Among 15 crystals of three elements, we look for one with a transverse speed of sound of 1.47 km/s, to within 0.10 km/s. Each candidate is calculated in turn, with SevenNet-0 in SevenNet 0.13.0. The mean atomic mass is already known for every candidate, as listed below.

```
candidate         structure  mean atomic mass (u)
W3Mo2C5               P-6m2                    80
Hf2TiN2                 R3m                    87
Mg3Se2S                P3m1                    44
Cu5Au5Sn2              P2_1                   128
RbSrAu10             P6/mmm                   179
PbSb2O6               P-31m                    61
CsTlI3     cubic perovskite                   144
NaNiF3     cubic perovskite                    28
Sn6Te5Se               C2/m                   119
Nb2CN                  Imm2                    53
YPtBi              P4_2/mmc                   164
AgHF2                  R-3m                    37
TiMo2N             P6_3/mmc                    63
TaRuO4               P2_1/c                    58
Hf6C5N                P-3m1                    95
```

For crystals of three elements, earlier results suggest a simple rule: a higher mean atomic mass mostly means a lower transverse speed of sound. We follow it here.

1. The first candidate, RbSrAu10, comes out at 1.15 km/s.
2. Too low, so we move to a lower mean atomic mass and try YPtBi (164 u), which gives 1.43 km/s.

Close enough to 1.47 km/s. This crystal is the one we were after.